A search of crystals of space group Pm for a prescribed longitudinal speed of sound

Calculations with PET-OMat-S in UPET 0.3.1 are made, one candidate after another, to find which of 11 crystals of space group Pm reaches a longitudinal speed of sound of 6.03 km/s within 0.10 km/s. For each of the candidates, the volume per atom is already known from previous calculations and is shown below.

```
candidate      volume per atom (Å³)
Al2NiCu4Ag                     13.0
CoPt2RuSi4                     14.1
Co2Ni4PtIrSi8                  12.8
AlGa2BiP4                      23.2
Ni3PdSi4                       12.9
Pd3PtIr2Ge3                    15.5
AlGaInTe2S2                    28.2
Pt8Si3Ge                       15.3
AlGaInAs3                      25.6
Cs3KAg2As2                     37.1
Hf2TiNiSi4                     15.7
```

For crystals of space group Pm, previous results indicate that the longitudinal speed of sound is mostly lower where the volume per atom is larger. The choice of the next candidate is based on this trend.

For Hf2TiNiSi4, the first candidate, the calculation yields 4.75 km/s.

The value lies below the target. The search therefore turns to Co2Ni4PtIrSi8, whose volume per atom of 12.8 Å³ is smaller, and obtains 5.96 km/s.

Since this result is within the tolerance, the crystal in question is the one looked for.